We want to find, among 9 crystals of space group Pca2_1, one whose effective hole mass is 0.63 mₑ to within 0.06 mₑ. Each candidate is calculated in turn with r2SCAN in VASP. The table below collects the minimum direct gap for every candidate, taken from earlier calculations.

```
candidate  minimum direct gap (eV)
HfS2                         1.769
ZrSe2                        1.116
ZrO2                         4.498
HfO2                         5.165
ScAlN2                       2.260
HfSe2                        1.458
ZrS2                         1.466
AlBN2                        5.289
GaAlN2                       3.553
```

Since earlier results for crystals of space group Pca2_1 show that those with a larger minimum direct gap mostly have a larger effective hole mass, we let the minimum direct gap guide which candidate comes next.

A first calculation for ZrSe2 gives an effective hole mass of 0.32 mₑ. Because the result is too low, we choose HfS2 next, whose minimum direct gap of 1.769 eV is larger. Its value is 0.39 mₑ. A linear estimate based on the last two results points to a minimum direct gap of about 4.008 eV. Among the candidates still open, GaAlN2 (3.553 eV) is nearest, giving 0.65 mₑ. That matches the target of 0.63 mₑ closely enough, and this crystal is the one the search was after.